Among 11 crystals of space group Pmmm that contain palladium, the one with a maximum atomic spin moment of 2.68 μB, within 0.06 μB, was sought by calculating one candidate after another with LDA in FLEUR. Before these calculations, all structures were relaxed with PBEsol. Known from earlier work, the density of states near the Fermi level of each candidate appears in the table below.

| candidate | DOS within 0.2 eV of the Fermi level (states/eV per atom) |
|---|---|
| CoCuPdPt | 1.469 |
| FeCoCuPd | 0.859 |
| Fe2PdRu | 1.206 |
| FeCoNiPd | 0.779 |
| Fe2CoPd | 1.133 |
| MnNiPdPt | 1.096 |
| Co4PdPt3 | 1.187 |
| CoPdPtRu | 1.598 |
| Mn2Ni4PdPt | 1.189 |
| Mn2Ni4AuPd | 0.996 |
| MnFeCoPd | 1.046 |

Among crystals of space group Pmmm that contain palladium, a higher density of states near the Fermi level has mostly gone along with a smaller maximum atomic spin moment in earlier results, which served as a guide in this search. The first calculation, for Mn2Ni4AuPd, gives a maximum atomic spin moment of 3.28 μB. Since the result lies above the target, the next candidate has a higher density of states near the Fermi level. It is Fe2PdRu, at 1.206 states/eV per atom, and it gives 1.96 μB. The two most recent results, joined by a straight line, point to a density of states near the Fermi level near 1.091 states/eV per atom, and MnNiPdPt, with 1.096 states/eV per atom the closest of those left, gives 3.29 μB. A linear estimate based on the last two results suggests a density of states near the Fermi level of about 1.146 states/eV per atom. The nearest remaining candidate is Fe2CoPd, at 1.133 states/eV per atom, with a result of 2.65 μB. This is the crystal the search was looking for, so no further candidates were examined.